Among 14 crystals of space group Imm2 that contain sulfur, the one with a density of 5.061 g/cm³, within 0.100 g/cm³, is sought. The density is calculated for one candidate at a time with GFN1-xTB in tblite.

The table below summarizes the mean atomic mass of each candidate, which does not need to be calculated.

```
candidate  mean atomic mass (u)
NbMo3S8                    53.1
Ti2SeS                     51.7
W3MoS8                     75.3
ZrW3Se2S6                  82.8
NbWMo2S8                   60.4
TaNbMo2S8                  60.2
W3MoSe2S6                  83.1
W3SnS8                     77.2
VW3S8                      71.6
NbW3S8                     75.1
TiW3Se2S6                  79.1
WSeS                       98.3
VW3Se2S6                   79.4
TaMo3S8                    60.4
```

In earlier results for crystals of space group Imm2 that contain sulfur, the mean atomic mass and the density mostly increase together. This relation, limited to crystals of space group Imm2 that contain sulfur, served as a guide in the search. A first calculation is performed for TaMo3S8 and yields a density of 5.766 g/cm³. This result is too high, so a crystal with a lower mean atomic mass is taken next: NbMo3S8, with a mean atomic mass of 53.1 u. It gives 5.091 g/cm³. This is within the tolerance of the target, 5.061 g/cm³, and this crystal is therefore identified as the one sought. The search ended after two runs.